For Al2O3 (R-3c), the density should reach 3.887 g/cm³, within 0.030 g/cm³. The task is to find the share of Al replaced by Ti at which this happens. Each run is a SevenNet-0 calculation in SevenNet. We were limited to runs at 0, 25, 50, 75 and 100 %.

At 50 %, the first run gives 4.158 g/cm³. So far the value is too high. A single run cannot show the direction. The next run is at 25 %. It gives 4.020 g/cm³.

A straight line through the last two runs reaches the target at about 1 %. The nearest available setting is 0 %. It gives 3.867 g/cm³. This is within the tolerance. The search is complete.